Goal: find the shear strain between [1-100] and [11-20] at which the minimum direct gap of Al4TeSe2S (P3m1) equals 1.311 eV to within 0.008 eV. Method: PBE+D3(BJ) calculations in GPAW. For this question, the set of allowed settings is fixed: 0, +0.75, +1.5 and +2.25 %.

Starting at 0 %, the calculation gives 1.333 eV.

The result of the first run, made at the edge of the range of settings, was above the target. This leaves settings on one side only. Of these, +0.75 % is run next, with the result 1.294 eV. No available setting meets the tolerance. The settings 0 % and +0.75 % are neighbours, and the target of 1.311 eV falls between their results. Of these, +0.75 % comes closest, with 1.294 eV. Linear interpolation between them places the target at about +0.42 %.